The question is which of 9 crystals that contain iodine has a minimum direct gap of 2.20 eV, within 0.08 eV. Candidates were calculated one after another with PW91 using GPAW 26.7.0. The structures used had been relaxed beforehand with PBEsol.

Each candidate's mean atomic mass, known beforehand, is shown below.

| candidate | structure | mean atomic mass (u) |
|---|---|---|
| CsPbIBr2 | P4/mmm | 125.4 |
| CuTe2I | P2_1/c | 111.4 |
| NaMgHI2 | P2/m | 60.4 |
| Li2CuI3 | P-3m1 | 76.4 |
| Sc2BiIO4 | P4/mmm | 61.2 |
| TlPbI2Cl | P4/mmm | 140.2 |
| Cs2LiSbI6 | Fm-3m | 115.6 |
| Li2HIO | Pnma | 31.6 |
| Cs2TeI6 | Fm-3m | 128.3 |

For crystals that contain iodine, earlier results indicate that the minimum direct gap is mostly smaller where the mean atomic mass is higher. This was taken into account when the candidates were chosen.

The calculation for Li2CuI3, taken first, gave 1.71 eV. A crystal with a lower mean atomic mass was needed after this low value, and NaMgHI2, at 60.4 u, was calculated, giving 3.16 eV. The two most recent results, joined by a straight line, point to a mean atomic mass of roughly 71.0 u. Sc2BiIO4, with 61.2 u, is the nearest remaining candidate, and its calculation gave 2.17 eV. This crystal was therefore identified as the one sought, after three runs.